Finding the thickness of a film with (0001) faces at which VSi2 (P6_222) reaches a target density of states near the Fermi level

At which thickness of a film with (0001) faces does the density of states near the Fermi level of VSi2 (P6_222) reach 0.99 states/eV per atom, within 0.01 states/eV per atom? Calculations with PBEsol in GPAW 26.7.0 answer this. All structures used here had first been relaxed with PBE. Calculations can be done at 6.4, 8.5, 10.6 and 12.7 Å and at no other setting.

The search begins at 10.6 Å, with a result of 0.91 states/eV per atom. Too low as it stands, the result leaves the direction open, so a second run is made at 6.4 Å, giving 1.10 states/eV per atom. The target lies between the results at 6.4 Å and 10.6 Å, so the next run is at 8.5 Å, between them. It gives 0.99 states/eV per atom. With this value the target of 0.99 states/eV per atom is met, and no further run is needed.